Aim of these runs: find the uniaxial strain along z at which the shortest interatomic distance of CoSi (P2_13) comes to 2.313 Å within 0.001 Å. Method: PBE, program: the unnamed code. The settings available to me are -1.66, -0.58, 0 and +2.59 %, and no others.

At 0 % the first run gives 2.317 Å. The value so far is too high. Since stretching a crystal usually moves its atoms apart, I moved to −0.58 %, which gives 2.313 Å. That is inside the tolerance, and I need no further runs.